The aim is a change in volume per atom of -2.50 % for GaBAsN (P-6m2), within 0.30 %. The pressure required is searched for with r2SCAN+D3(BJ) in VASP 6.6.1. No settings other than 0.5, 1, 1.5 and 2 GPa were considered in the runs.

The search is started at 1 GPa, which gives -4.62 %. This is too low, and the direction of the required change is not known from one run, so a second run is made at 0.5 GPa. It gives -2.40 %. The target is thus met within the tolerance after two runs.